# Finding a crystal with a chosen band gap among crystals that contain indium

Among 13 crystals that contain indium, we search for one with a band gap of 0.49 eV within 0.09 eV, calculating each candidate separately with r2SCAN in VASP 6.6.1. Before these calculations, the structures were relaxed with a different method, PBE. Each candidate's mean atomic mass is known in advance and is given in the following table.

\begin{tabular}{lrr}
\hline
candidate & structure & mean atomic mass (u) \\
\hline
Sc2AlInN4 & P3m1 & 36 \\
AlGaIn2As4 & Pmm2 & 78 \\
Ga3In2AsP4 & Imm2 & 64 \\
In3Pd3Sn2 & R3m & 113 \\
InCuAu & P3m1 & 125 \\
InAlN2 & Pna2\_1 & 42 \\
Al4In4Sb4AsP3 & R3m & 76 \\
ScIn3N4 & Pm-3m & 56 \\
La2InNi2 & P4/mbm & 102 \\
GaIn3P4 & Cm & 67 \\
InBSb2 & R3m & 92 \\
Sr2TaInO6 & C2/m & 57 \\
InBi & wurtzite & 162 \\
\hline
\end{tabular}

Earlier results for crystals that contain indium show that those with a higher mean atomic mass mostly have a smaller band gap. This was used to guide the choice of the next candidate.

We start with InBi, which gives a band gap of 0.00 eV.

This is too low, so a crystal with a lower mean atomic mass is next: InCuAu, whose mean atomic mass is 125 u. It gives 0.00 eV.

The result is below the target, so we choose a crystal with a lower mean atomic mass, namely In3Pd3Sn2 (113 u). It gives 0.00 eV.

The value lies below the target. The next candidate, InBSb2, has a lower mean atomic mass of 92 u and gives 0.00 eV.

Because this is too low, we move to a lower mean atomic mass and calculate AlGaIn2As4, whose mean atomic mass is 78 u. This gives 0.46 eV.

This crystal is therefore the one the search was looking for.